Our task is to find, among 10 crystals that contain antimony, a crystal with a c-axis phonon-limited hole mobility at 300 K of 371.1 cm²/(V s), within 20.0 cm²/(V s). Each candidate is calculated in turn with r2SCAN, using VASP. The mobility also draws on other calculations: HSE06 bands from VASP, and GGA electron–phonon couplings from Quantum ESPRESSO. Before starting, we list the effective hole mass of each candidate, which is known from earlier calculations.

| candidate | structure | hole mass (mₑ) |
|---|---|---|
| BaSbH | R3m | 0.3 |
| Al2GaSbAs2 | I-4m2 | 0.2 |
| AlCdSbSe | R3m | 0.2 |
| Al3SbAs2 | I-4m2 | 0.2 |
| AlB2SbP2 | P3m1 | 0.3 |
| AlGa2Sb3 | I-4m2 | 0.1 |
| SrSbH | R3m | 0.2 |
| Al2GaSb3 | I-4m2 | 0.2 |
| BaMg2Sb2 | P-3m1 | 0.3 |
| SrMg2Sb2 | P-3m1 | 0.3 |

Within crystals that contain antimony, earlier results show that a lower c-axis phonon-limited hole mobility at 300 K is mostly found together with a larger effective hole mass, and we let this guide the choice.

The first candidate is SrMg2Sb2, and the calculation gives a c-axis phonon-limited hole mobility at 300 K of 127.3 cm²/(V s). Since the value is too low, the search turns to a smaller effective hole mass, choosing Al2GaSbAs2 (0.2 mₑ). It gives 366.2 cm²/(V s). Since this is within the tolerance of the target, this crystal is the one we were looking for.